## Screening crystals of two elements for a specified minimum direct gap

One candidate at a time, the minimum direct gap of 10 crystals of two elements is calculated with PBE+D3 in CP2K until one comes to 2.6 eV, within 0.3 eV.

From earlier calculations, the formation energy values are as follows.

```json
[
  {"candidate": "CaSe (rock salt)", "formation energy (eV/atom)": -2.092},
  {"candidate": "CaF2 (fluorite)", "formation energy (eV/atom)": -3.960},
  {"candidate": "GaTe (P-6m2)", "formation energy (eV/atom)": -0.389},
  {"candidate": "GaS (P-6m2)", "formation energy (eV/atom)": -0.786},
  {"candidate": "SrF2 (fluorite)", "formation energy (eV/atom)": -3.961},
  {"candidate": "Si3N4 (P6_3/m)", "formation energy (eV/atom)": -1.186},
  {"candidate": "MgTe (rock salt)", "formation energy (eV/atom)": -0.850},
  {"candidate": "CaCl2 (fluorite)", "formation energy (eV/atom)": -2.552},
  {"candidate": "RbCl (rock salt)", "formation energy (eV/atom)": -2.151},
  {"candidate": "SnTe2 (I-42d)", "formation energy (eV/atom)": -0.073}
]
```

In earlier results for crystals of two elements, the minimum direct gap is mostly smaller when the formation energy is higher. This is used to choose the next candidate.

The search starts with GaS, which gives 1.3 eV. Since the value is below the target, a candidate with a lower formation energy follows: Si3N4, at -1.186 eV/atom. Result: 4.4 eV. Linear estimate: formation energy about -0.954 eV/atom. Nearest remaining candidate: MgTe, at -0.850 eV/atom. Result: 2.2 eV. After three runs, no match was found. The results so far and the rule that guided the search place the wanted formation energy between -1.186 eV/atom and -0.850 eV/atom, and no untried candidate falls in that range. The closest result was that of MgTe, at 2.2 eV.